For CoRh (R-3m), the biaxial strain in the (11-20) plane is to be found at which the density comes to 10.03 g/cm³, with a tolerance of 0.03 g/cm³. The runs are done with MACE-MPA-0 in MACE. No settings other than 0, +1.2, +2.4 and +3.6 % are accessible for the runs.

The first run is made at 0 %, and 10.37 g/cm³ is obtained. It is known that stretching a crystal usually lowers its density. With the current value too high, the search was therefore moved to +2.4 %, which gave 10.02 g/cm³.

Since the tolerance is satisfied, the search stops at this point, after two runs. Between the runs, interpolation gives about +2.33 % for exactly 10.03 g/cm³.